**Target mean nearest-neighbour distance for Nb2CuRu (P4/mmm): a search over strain along [001] under uniaxial stress**

At which strain along [001] under uniaxial stress does the mean nearest-neighbour distance of Nb2CuRu (P4/mmm) reach 2.7155 Å, within 0.0004 Å? I answer this with r2SCAN calculations in VASP 6.6.1. The settings I can compute are limited to -3, -2, -1 and 0 %.

At 0 %, the result is 2.7235 Å.

The value so far is too high. Since stretching a crystal usually moves its atoms apart, I moved to −1 %, which gives 2.7216 Å.

The last step went the right way but not far enough, so I go on to −2 %. It gives 2.7201 Å.

Right direction, but too short a step. I continue to −3 % and get 2.7155 Å.

It matches the target of 2.7155 Å within the tolerance. Search complete.